Task: which of 13 crystals with the rock-salt structure has a lattice parameter a of 4.0896 Å, within 0.0900 Å? We calculate the lattice parameter a with PW91 in GPAW, one candidate at a time. Below is the mean atomic mass of each candidate. These values are already known.

```json
[
  {"candidate": "ZrC", "mean atomic mass (u)": 51.6},
  {"candidate": "LaP", "mean atomic mass (u)": 84.9},
  {"candidate": "SnSe", "mean atomic mass (u)": 98.8},
  {"candidate": "CaSe", "mean atomic mass (u)": 59.5},
  {"candidate": "BaS", "mean atomic mass (u)": 84.7},
  {"candidate": "ZrB", "mean atomic mass (u)": 51.0},
  {"candidate": "MoC", "mean atomic mass (u)": 54.0},
  {"candidate": "GaP", "mean atomic mass (u)": 50.3},
  {"candidate": "AlN", "mean atomic mass (u)": 20.5},
  {"candidate": "PbTe", "mean atomic mass (u)": 167.4},
  {"candidate": "BaSe", "mean atomic mass (u)": 108.2},
  {"candidate": "CaO", "mean atomic mass (u)": 28.0},
  {"candidate": "CaS", "mean atomic mass (u)": 36.1}
]
```

Earlier results for crystals with the rock-salt structure show a pattern. Those with a higher mean atomic mass mostly have a larger lattice parameter a. This guides our choice. The first candidate is GaP. The calculation gives 5.1783 Å. This is too high. So we pick a crystal with a lower mean atomic mass: AlN, with 20.5 u. It gives 4.0746 Å. This is the crystal we were looking for.